Screening films with (100) faces by minimum direct gap

Which of 9 films with (100) faces has a minimum direct gap of 3.224 eV, within 0.060 eV? The minimum direct gap is calculated for one candidate at a time with PBEsol in Quantum ESPRESSO. The table lists the mean nearest-neighbour distance of each candidate, taken from earlier calculations.

```
candidate        crystal structure    film  mean nearest-neighbour distance (Å)
MgZnCdO3(100)                 Imm2   5.0 Å                                 1.95
HfMoO5(100)                 Pmn2_1   7.7 Å                                 1.86
Cd3Hg2Se5(100)               I-4m2   8.7 Å                                 2.59
MgSiN2(100)                 Pna2_1  13.2 Å                                 1.79
ZnCd4Se2S3(100)               Imm2   6.2 Å                                 2.43
ZnCd2SeS2(100)                Imm2   8.1 Å                                 2.37
Al3Cu2AgO6(100)               C2/m   6.5 Å                                 1.81
GeO2(100)                 P4_12_12  10.0 Å                                 1.75
HgCdTe2(100)                Pmn2_1   9.2 Å                                 2.77
```

Earlier results for films with (100) faces show that those with a larger mean nearest-neighbour distance mostly have a smaller minimum direct gap. This guides the choice. The search starts with ZnCd2SeS2(100), which yields 1.721 eV. The value is too low. Moving to a smaller mean nearest-neighbour distance, we take GeO2(100), whose mean nearest-neighbour distance is 1.75 Å, and obtain 3.229 eV. With this result, the crystal fits the target of 3.224 eV, and no further candidates are needed. The search took two runs.